Finding the biaxial strain in the (001) plane that gives SiO2 (C2) a target band gap

Find the biaxial strain in the (001) plane for which the band gap of SiO2 (C2) is 7.316 eV, to within 0.010 eV. The band gap comes from HSE06@PBE calculations in GPAW. All structures were first relaxed with PBE. The calculations here then started from them. The available settings are -2, -1, 0, +1 and +2 %. There are no runs at any other setting.

First run, at 0 %: 7.473 eV. +1 % next, since the result is too high and a single run shows no direction. It gives 7.400 eV.

A linear estimate from the last two runs gives about +2.2 %. The closest available setting is +2 %, and it gives 7.314 eV. +2 % gives 7.314 eV, which meets the target of 7.316 eV. That took three runs.